Which strain along [11-20] under uniaxial stress gives Zr (hcp) a volume per atom of 23.32 Å³, within 0.01 Å³? Runs with PET-OMat-S in UPET are used to find it. Runs are available only at -1.2, 0, +1.2 and +2.4 %.

Starting at 0 %, the calculation gives 23.39 Å³. The last result was too high. The next setting was chosen on the side indicated by a known effect. That effect is that stretching a crystal usually gives it more volume. With -1.2 %, the value is 23.32 Å³. The search finished after two runs. The last result is within the tolerance.